This search looked for the biaxial strain in the (10-10) plane that brought the mean nearest-neighbour distance of Co3Ni4Cu (P3m1) to 2.4408 Å, within 0.0030 Å, using MACE-MPA-0 calculations in MACE. The settings open to the runs were limited to -3, -2, -1 and 0 %.

The starting point was −1 %, where the value came out as 2.4586 Å.

The value so far was too high. Since stretching a crystal usually moves its atoms apart, the next run used −3 %, which gave 2.4207 Å.

A linear estimate from the last two runs put the target at about −1.9 %, so the next run was at −2 %, the closest setting available. It gave 2.4398 Å.

Since this lay within the tolerance, the search was complete.